Density of AgPtRu2 (P3m1) as a function of biaxial strain in the (0001) plane

For AgPtRu2 (P3m1), the density depends on biaxial strain in the (0001) plane. Which value gives 13.8 g/cm³, within 0.1 g/cm³? r2SCAN calculations in GPAW decide. The choice of settings is fixed. Calculations can be done at -3, -1.5, 0, +1.5 and +3 %, and at no other values.

The first run, at 0 %, gives 14.1 g/cm³. We know that stretching a crystal usually lowers its density. The current value is too high. This points to +3 % as the next setting. The result is 13.6 g/cm³.

Next comes a linear estimate. The last two runs point to about +1.8 %. At +1.5 %, the closest setting, the result is 13.8 g/cm³. This is within the tolerance. The search ends.